Locating a crystal of required ionisation energy among sheets that contain tungsten

Problem: from 8 sheets that contain tungsten, find a crystal with an ionisation energy of 5.5 eV (tolerance 0.1 eV). The ionisation energy is computed with r2SCAN+rVV10 in the unnamed plane-wave code for one candidate at a time.

Values of mean nearest-neighbour distance, known from earlier calculations, are as follows for each candidate.

```json
[
  {"candidate": "WMoTe4", "form": "3 layers", "mean nearest-neighbour distance (Å)": 2.7195},
  {"candidate": "WMoO6", "form": "2 layers", "mean nearest-neighbour distance (Å)": 1.7672},
  {"candidate": "WMoS4", "form": "single layer", "mean nearest-neighbour distance (Å)": 2.4015},
  {"candidate": "Ag2WSe4", "form": "single layer", "mean nearest-neighbour distance (Å)": 2.4373},
  {"candidate": "WMoSe4", "form": "single layer", "mean nearest-neighbour distance (Å)": 2.5260},
  {"candidate": "ZnWO4", "form": "2 layers", "mean nearest-neighbour distance (Å)": 1.8419},
  {"candidate": "WTe2", "form": "2 layers", "mean nearest-neighbour distance (Å)": 2.7217},
  {"candidate": "WS2", "form": "turned 180°, S over a hollow", "mean nearest-neighbour distance (Å)": 2.4065}
]
```

For sheets that contain tungsten, earlier results suggest that a larger mean nearest-neighbour distance usually comes with a lower ionisation energy, so the choice follows that trend.

The calculation for WTe2, the first candidate, gives an ionisation energy of 4.8 eV. Since the value falls short of the target, we turn to a crystal with a smaller mean nearest-neighbour distance, WMoSe4 (2.5260 Å). Its result is 5.5 eV. The search ends here after two runs: this crystal meets the target.